To find which of 8 crystals of space group R-3m reaches a minimum direct gap of 1.19 eV (within 0.06 eV), candidates were run one by one with PBEsol in the unnamed plane-wave code.

Known values of the formation energy, from earlier calculations, are as follows.

| candidate | formation energy (eV/atom) |
|---|---|
| HgPb3Se4 | −0.418 |
| Y4InN5 | −1.447 |
| Zr4TiO10 | −3.345 |
| ScGaIn2N4 | −0.421 |
| Zr2Hf2GeO10 | −2.989 |
| YSc2Al2N5 | −1.599 |
| MgZnSe2 | −0.813 |
| Sr3Bi2O8 | −1.769 |

Within crystals of space group R-3m, the formation energy and the minimum direct gap have tended to move in opposite directions: those with a higher formation energy mostly have a smaller minimum direct gap. This informs the choice. A first calculation for HgPb3Se4 returns 0.31 eV. With the result too low, the search moves to Sr3Bi2O8, whose formation energy is −1.769 eV/atom, a lower value. It yields 1.18 eV. That matches the target of 1.19 eV, and the search ends after two runs.